For a set of 10 crystals of space group Amm2 that contain tin, the task is to find one with a maximum atomic spin moment of 1.39 μB, within 0.06 μB. Candidates are calculated one by one with PBEsol in VASP. The table below lists the mean nearest-neighbour distance of every candidate, taken from earlier calculations.

| candidate | mean nearest-neighbour distance (Å) |
|---|---|
| Ta2VMn3Sn2 | 2.631 |
| Mn5FeSn2 | 2.482 |
| ReSnO5 | 1.894 |
| Co5AuSn2 | 2.527 |
| ZrCo2SnH6 | 1.719 |
| Co3Au3Sn2 | 2.594 |
| ZnCuSn4O10 | 2.006 |
| V3Mn3Sn2 | 2.430 |
| TaV2Mn3Sn2 | 2.568 |
| Mn3Ni3Sn2 | 2.506 |

Among crystals of space group Amm2 that contain tin, a larger mean nearest-neighbour distance has mostly come with a larger maximum atomic spin moment in earlier results. The search used this to decide which candidate to try. For the first candidate, Ta2VMn3Sn2, the result is 1.88 μB. This is too high, so a crystal with a smaller mean nearest-neighbour distance is next: V3Mn3Sn2, whose mean nearest-neighbour distance is 2.430 Å. It gives 1.45 μB. The result matches the target of 1.39 μB within the tolerance, so this crystal is the one sought.